The question is which biaxial strain in the (0001) plane brings the density of SiO2 (P6_222) to 2.433 g/cm³, within 0.006 g/cm³. Calculations with PBEsol in VASP 6.6.1 answer it. Runs are possible only at -3, -1.5, 0, +1.5 and +3 %.

Run one is at 0 %. It gives 2.400 g/cm³.

So far the result is too low. Since stretching a crystal usually lowers its density, the next setting is -3 %. It gave 2.465 g/cm³.

Fitting a straight line to the last two points puts the target at about -1.5 %. The run at -1.5 %, the nearest option, gives 2.431 g/cm³.

The value falls inside the tolerance. The search took three runs in all.

For reference, each run from the steps above is listed here in sequence.

```json
[
  {"strain (%)": 0, "density (g/cm³)": 2.400},
  {"strain (%)": -3, "density (g/cm³)": 2.465},
  {"strain (%)": -1.5, "density (g/cm³)": 2.431}
]
```